At which share of Ga replaced by Al does the density of Ga2AsP (P3m1) reach 4.1 g/cm³, within 0.1 g/cm³? Calculations with PBE in VASP 6.6.1 answer this. Runs can only be done at 0, 33.3, 50, 83.3 and 100 %. Nothing in between is available.

Starting at 0 %, the calculation returns 4.6 g/cm³. With the first run at an extreme setting giving too high a value, there was only one way to go, and 50 % was run next, giving 3.8 g/cm³. From a linear estimate through the last two points, the target lies near 31 %. The closest available setting, 33.3 %, yields 4.1 g/cm³. This meets the tolerance, which ends the search after three runs.

The following table summarizes every run so far, in chronological order.

| share replaced (%) | density (g/cm³) |
|---|---|
| 0 | 4.6 |
| 50 | 3.8 |
| 33.3 | 4.1 |